The question here is which of 12 crystals that contain indium has a band gap of 0.435 eV, within 0.050 eV. I calculated the band gap for one candidate at a time with LDA in GPAW. The geometry of each crystal comes from a prior relaxation with r2SCAN. The following table gives the known mean atomic mass for every candidate.

| candidate | structure | mean atomic mass (u) |
|---|---|---|
| GaInSbP3 | P3m1 | 66.54 |
| In2CuAsS2 | I-4m2 | 72.04 |
| InTlCu2Se4 | I-4 | 95.27 |
| AlIn2AsP2 | P3m1 | 65.58 |
| Y2Al3InN6 | C2/m | 38.13 |
| AlGaIn3AsP4 | Cm | 64.00 |
| Y2Sc4AlIn3N10 | C2 | 43.46 |
| In6AsP5 | C222 | 76.56 |
| Ga6In2SbAsP6 | P1 | 64.41 |
| AlGaIn2P4 | P-4m2 | 56.28 |
| In3BN4 | P-43m | 51.41 |
| AlIn3AsN3 | Pm | 61.05 |

Earlier results for crystals that contain indium show that those with a higher mean atomic mass mostly have a smaller band gap, and I used this to guide the choice.

A first calculation for Y2Sc4AlIn3N10 gave 1.167 eV.

With the result too high, a higher mean atomic mass was called for, and Ga6In2SbAsP6 (64.41 u) came next, giving 0.512 eV.

From the last two results, a linear estimate pointed to a mean atomic mass of about 66.87 u. Among the remaining candidates, GaInSbP3 was closest, with 66.54 u, and its result was 0.000 eV.

The value was too low. AlIn2AsP2 has a lower mean atomic mass (65.58 u) and gave 0.454 eV.

This crystal is the one that was sought, and the search ended after four runs.